A screen of crystals that contain indium for a given effective hole mass

The task is to find a crystal with an effective hole mass of 1.0 mₑ, within 0.1 mₑ. There are 13 crystals that contain indium to choose from. We calculate them one by one with r2SCAN in VASP 6.6.1. Before these calculations, all structures had been relaxed with PBEsol.

For each candidate, earlier calculations provide the band gap. The following table collects them.

```
candidate    structure  band gap (eV)
InSbTe2Se           Cm          0.304
AlIn2As3        C222_1          0.925
ScAlInN3          P2_1          2.914
InGaZnO4           R3m          1.719
YSc6InN8          C2/m          0.769
NaInGeF6         F-43m          4.415
AlGa2In2As5         Cm          0.783
ScInN2           I-42d          2.287
InPO4         I4_1/amd          3.937
In6AsP5           C222          0.951
Ba2YInSe5       Cmc2_1          1.564
Zn2In2CdO6         R3m          0.709
Sc5Al2InN8       I-4m2          2.866
```

For crystals that contain indium, earlier results link band gap and effective hole mass. Where the band gap is larger, the effective hole mass is mostly larger too. This helps us pick candidates.

The search begins with AlIn2As3, which gives 0.2 mₑ.

This lies below the target. So we move to a larger band gap. InGaZnO4 has 1.719 eV and gives 1.2 mₑ.

A linear estimate through the two most recent results gives a band gap of about 1.560 eV. Of the candidates still available, Ba2YInSe5 lies nearest at 1.564 eV, and its result is 0.5 mₑ.

No crystal was found. The wanted band gap lies between 1.564 eV and 1.719 eV, judging by the results and the rule that guided the search. The untried candidates all fall outside this range. The closest was InGaZnO4, with 1.2 mₑ.